Searching crystals of space group I4/mmm that contain iridium for a target elastic constant C13

The task is to find which of 11 crystals of space group I4/mmm that contain iridium has an elastic constant C13 of 194.0 GPa, within 4.0 GPa. The elastic constant C13 is calculated for one candidate at a time, with MACE-MPA-0 in MACE. Earlier calculations supply the formation energy. The table gives it for every candidate.

| candidate | formation energy (eV/atom) |
|---|---|
| V7Ir | -0.25 |
| NiCuIr2 | 0.15 |
| Cu2Ir | 0.15 |
| Co2Ir | 0.07 |
| NbAl5Ir2 | -0.64 |
| Ir2Si2Ge | -0.35 |
| HoIr2Sn2 | -0.39 |
| Ni2IrSi6 | -0.41 |
| Co4Ir | 0.06 |
| Co2Ir2Ru | 0.03 |
| Co4IrSi10 | -0.49 |

Among crystals of space group I4/mmm that contain iridium, a higher formation energy mostly goes with a higher elastic constant C13. Earlier results show this. The choice of candidate follows from it.

The opening candidate is NbAl5Ir2, with a result of 95.6 GPa. Too low. The next pick is Co4Ir, whose formation energy is higher, at 0.06 eV/atom. The result is 179.0 GPa. The result is below the target. So a crystal with a higher formation energy comes next: NiCuIr2, at 0.15 eV/atom. It yields 215.3 GPa. The last two results suggest, on a straight line, a formation energy of about 0.10 eV/atom. The nearest candidate still open is Co2Ir (0.07 eV/atom). Its result is 195.5 GPa. It matches the target of 194.0 GPa. The search stops after four runs.